Calculations with LDA in VASP are used to search 10 crystals of space group P3m1. The target is an effective hole mass of 0.108 mₑ, with a tolerance of 0.020 mₑ. One candidate is calculated at a time.

The minimum direct gap of each candidate is known from earlier calculations. The values are listed below.

| candidate | minimum direct gap (eV) |
|---|---|
| Mg3Te2Se | 1.796 |
| Mg3ZnO4 | 2.176 |
| Al2SbAs | 0.443 |
| Al3GaB2N6 | 3.791 |
| MgZrN2 | 2.913 |
| Mg3ZnS4 | 2.649 |
| Mg3ZnSe4 | 1.869 |
| BeCdSeS | 1.817 |
| Ge2SnTe2Se | 0.313 |
| LuScO3 | 4.270 |

Earlier results for crystals of space group P3m1 show a pattern. Those with a larger minimum direct gap mostly have a larger effective hole mass. This guides the choice of candidates. A first calculation, for Mg3ZnS4, gives an effective hole mass of 0.583 mₑ. The value is too high. A smaller minimum direct gap is called for, so Ge2SnTe2Se comes next (0.313 eV). The result is 0.095 mₑ. The search is complete after two runs. This is the crystal sought.